### Finding the pressure that gives SiO2 (Pa-3) the lattice parameter a we want

The question here is simple: which pressure gives SiO2 (Pa-3) a lattice parameter a of 4.4413 Å, to within 0.0010 Å? We answer it step by step with PET-OMAD-S calculations in UPET 0.3.1. Each calculation has to use one of the settings listed here: 0, 1.5, 3 and 6 GPa.

We begin at 0 GPa, which gives 4.4548 Å. At the moment the value is too high. It helps to recall that pressure usually shortens the lattice parameters. Following this, we choose 3 GPa, and the result is 4.4417 Å. This lies within the tolerance, so the search is finished after two runs.